The question is which of 13 crystals that contain silicon has a transverse speed of sound of 1.97 km/s, within 0.10 km/s. It is answered by calculating the transverse speed of sound of the candidates one by one, with PET-OMAD-S in UPET.

The volume per atom of each candidate is known from earlier calculations and is listed in the following table.

<table>
<tr><th>candidate</th><th>structure</th><th>volume per atom (Å³)</th></tr>
<tr><td>ScPdSi</td><td>Pnma</td><td>16.1</td></tr>
<tr><td>Mg6SiTe2C</td><td>Fm-3m</td><td>21.0</td></tr>
<tr><td>Si7Ge</td><td>Amm2</td><td>20.3</td></tr>
<tr><td>Si3C5</td><td>P-43m</td><td>9.1</td></tr>
<tr><td>Ga2PdSi2</td><td>P-3m1</td><td>17.2</td></tr>
<tr><td>HfNiSi</td><td>Pnma</td><td>14.3</td></tr>
<tr><td>Ru3Si2</td><td>P-3m1</td><td>13.7</td></tr>
<tr><td>TaSiC2</td><td>R3m</td><td>12.2</td></tr>
<tr><td>Si3Ge3N8</td><td>P3</td><td>11.4</td></tr>
<tr><td>SrCd2Si2</td><td>I4/mmm</td><td>21.7</td></tr>
<tr><td>La2InSi</td><td>Amm2</td><td>28.2</td></tr>
<tr><td>Ti3VSi8</td><td>Pmm2</td><td>13.6</td></tr>
<tr><td>NbWSiGe</td><td>Pmm2</td><td>15.7</td></tr>
</table>

From earlier results it is known that, for crystals that contain silicon, the transverse speed of sound is mostly lower when the volume per atom is larger. This rule, which is limited to crystals that contain silicon, is followed here. The search is started with Ti3VSi8. Its transverse speed of sound comes out as 4.74 km/s. The value is too high. The next candidate is therefore SrCd2Si2, whose volume per atom of 21.7 Å³ is larger, and 2.19 km/s is found for it. A larger volume per atom should bring the value down, so La2InSi is chosen, with 28.2 Å³. Its result is 1.90 km/s. The crystal that was sought has thus been found.